This search looks for the share of P replaced by Sb at which the volume per atom of ZnSnP2 (I-42d) equals 22.61 Å³, to within 0.40 Å³. All runs are done with r2SCAN in the unnamed plane-wave code. Runs can only be done at 0, 25, 50, 75 and 100 %.

The first setting is 25 %, and it gives 24.59 Å³.

Too high so far. To learn the direction, a second run is made at 0 %, giving 22.60 Å³. This is within the tolerance. The search is complete.